The task is to find the thickness of a film with (110) faces at which AlP (zinc blende) has an ionisation energy of 5.715 eV, to within 0.004 eV. The ionisation energy is calculated with PBE in GPAW. We are restricted to runs at 3.9, 7.8, 11.7 and 15.6 Å.

The search begins with a run at 11.7 Å, which gives 5.726 eV. The value lies above the target, but from one run we cannot tell which way to move. A run at 15.6 Å gives 5.716 eV. No more runs are needed, since this result is within the tolerance of the target.